For Zr4CN3 (Pm-3m), which biaxial strain in the (001) plane gives a strain normal to the plane of 0.9 %? A result within 0.1 % counts. We find out with PBEsol in the unnamed code. Keep the available settings in mind. They are -2.4, -1.2, +1.2 and +2.4 %, and nothing in between.

Our first setting is -1.2 %. It gives 0.4 %.

With the value too low, we look to what we know: a crystal that is stretched in a plane usually gets thinner across it. This points to -2.4 %, which gives 0.9 %.

That falls within the tolerance. We are done after two runs.